We look for a crystal with a formation energy of -1.2887 eV/atom, within 0.1000 eV/atom. There are 14 crystals that contain niobium to choose from. Each candidate is calculated on its own, with r2SCAN in GPAW.

The mean atomic mass of each candidate is already known. It is listed below.

```json
[
  {"candidate": "Nb3CN2 (Immm)", "mean atomic mass (u)": 53.12},
  {"candidate": "HfNb2Mo3N6 (P3m1)", "mean atomic mass (u)": 61.35},
  {"candidate": "Ta3Nb4W2Mo (Amm2)", "mean atomic mass (u)": 137.81},
  {"candidate": "HfNb3O8 (Immm)", "mean atomic mass (u)": 48.77},
  {"candidate": "Nb3WC2 (Cm)", "mean atomic mass (u)": 81.10},
  {"candidate": "Ba2TiNbO6 (P4/mmm)", "mean atomic mass (u)": 51.14},
  {"candidate": "ZrNb3C2N2 (P-3m1)", "mean atomic mass (u)": 52.75},
  {"candidate": "Hf3Nb2C2N3 (Imm2)", "mean atomic mass (u)": 78.73},
  {"candidate": "Na2TaNbS6 (R3)", "mean atomic mass (u)": 51.22},
  {"candidate": "NbAs2 (C2/m)", "mean atomic mass (u)": 80.92},
  {"candidate": "Nb2W3C2N3 (P-6m2)", "mean atomic mass (u)": 80.34},
  {"candidate": "NbB2 (P6/mmm)", "mean atomic mass (u)": 38.18},
  {"candidate": "NbSiC (P4/nmm)", "mean atomic mass (u)": 44.33},
  {"candidate": "NbGe2Sb (R3m)", "mean atomic mass (u)": 89.98}
]
```

For crystals that contain niobium, earlier results show that a higher mean atomic mass mostly goes with a higher formation energy. We use this to pick the next candidate. We start with Ba2TiNbO6. Its formation energy comes out as -3.2552 eV/atom. The value is below the target. So the next crystal should have a higher mean atomic mass. NbGe2Sb has 89.98 u, and it gives 0.1291 eV/atom. We draw a straight line through the last two results. It points to a mean atomic mass of about 73.71 u. The closest remaining crystal is Hf3Nb2C2N3 (78.73 u). Its result is -1.3537 eV/atom. So this crystal is the one we wanted. We stop.